Among 12 crystals that contain titanium, I searched for one whose volume per atom equals 18.023 Å³ to within 0.300 Å³, using r2SCAN calculations in VASP, one candidate at a time. The following table lists the mean atomic mass of each candidate, which was known before the search.

\begin{tabular}{lrr}
\hline
candidate & structure & mean atomic mass (u) \\
\hline
Ti7CoCu8 & Pmm2 & 56.40 \\
HfTiMo2Si8 & Pm & 53.58 \\
TiSi2SnO8 & Pm & 29.23 \\
TiTa & P-3m1 & 114.41 \\
Ti3MoSi8 & Amm2 & 38.69 \\
Cs2TiF6 & P-3m1 & 47.52 \\
Ba3Ti2PbO9 & Cmmm & 57.26 \\
TiSiC2 & Pmm2 & 24.99 \\
Ti3TaO8 & Pmmm & 37.71 \\
TiFeNiPt & P4mm & 89.37 \\
TiTaCo3Ru3 & P4mm & 88.60 \\
TiTaW2 & Cmm2 & 149.12 \\
\hline
\end{tabular}

To choose among the candidates, I relied on earlier results for crystals that contain titanium: in these, the volume per atom is mostly larger where the mean atomic mass is higher. The first candidate is Ba3Ti2PbO9, whose volume per atom comes out as 13.737 Å³. To raise the result, I turned to TiTa, which has a higher mean atomic mass of 114.41 u. Its result is 17.909 Å³. This crystal is therefore the one I was looking for.